Which of the crystals of two elements has the desired minimum direct gap?

Which of the 9 crystals of two elements has a minimum direct gap within 0.1 eV of 0.8 eV? I calculated the candidates in turn with LDA+SOC, using Elk 10.4.9. Structural relaxation was carried out separately, with PBEsol, prior to these calculations.

The mean atomic mass of each candidate is already known and is listed below.

```
candidate,structure,mean atomic mass (u)
GaP,zinc blende,50
Be2C,antifluorite,10
AlN,zinc blende,20
GaN,zinc blende,42
SiGe,zinc blende,50
AlP,zinc blende,29
SrO,rock salt,52
BN,zinc blende,12
CdS,zinc blende,72
```

Among crystals of two elements, a higher mean atomic mass has generally gone together with a smaller minimum direct gap in earlier results. The selection here is guided accordingly. For the first candidate, SrO, the minimum direct gap comes out as 3.2 eV. That is too high, so the next candidate should have a higher mean atomic mass: CdS, at 72 u. It gave 0.8 eV. This is the crystal in question, and the search ends after two runs.